Finding the pressure at which Mg2ZnO3 (Pmmm) reaches a target maximum zone-centre phonon frequency without LO shift

Which pressure gives Mg2ZnO3 (Pmmm) a maximum zone-centre phonon frequency without LO shift of 618.7 cm⁻¹, allowing 1.0 cm⁻¹? The answer comes from calculations with PBEsol, run in VASP. Runs can only be done at 0, 1.5, 3, 4.5 and 6 GPa. Nothing in between is available.

Starting at 0 GPa, the calculation returns 604.5 cm⁻¹. Run 1 was at an end of the available range. The value was too low. The search continues on the one remaining side. Setting 3 GPa gives 616.6 cm⁻¹. Not far enough yet, so the search moves on to 4.5 GPa, which gives 622.4 cm⁻¹. No available setting meets the tolerance. The neighbours 3 GPa and 4.5 GPa bracket 618.7 cm⁻¹, and of these 3 GPa comes closest at 616.6 cm⁻¹. Linear interpolation puts the target near 3.5 GPa.

Each run described in this section is given in the table, ordered by when it was made.

```
pressure (GPa)	max. phonon at Γ, no LO shift (cm⁻¹)
0	604.5
3	616.6
4.5	622.4
```